**Finding the biaxial strain in the (001) plane that gives Nb2PdPtSi2 (Pmn2_1) a target volume per atom**

For Nb2PdPtSi2 (Pmn2_1), I searched for the biaxial strain in the (001) plane that brings the volume per atom to 15.25 Å³ ± 0.03 Å³. All runs used PBEsol in VASP 6.6.1. Only the settings 0, +1, +2 and +3 % are open to me for calculations.

The first run, at 0 %, gave 14.88 Å³.

At this point the result is too low. I know that stretching a crystal usually gives it more volume, so the next setting to try is +2 %. It gave 15.24 Å³.

The result lies within the tolerance of the target, so no further runs are needed.